Finding the pressure that gives TiAl6Ni (C2/m) a target density

For TiAl6Ni (C2/m), the pressure is changed until the density comes to 3.921 g/cm³, within 0.020 g/cm³. Method: PBEsol. Program: VASP 6.6.1. Runs are available only at 0, 2.5, 5 and 10 GPa.

The first run is at 0 GPa. It gives 3.764 g/cm³. Current value: too low. It is known that pressure raises the density. That points to 5 GPa, which gives 3.925 g/cm³.

This is within the tolerance. The search ends. Exactly 3.921 g/cm³ would lie at about 4.88 GPa, interpolated between runs.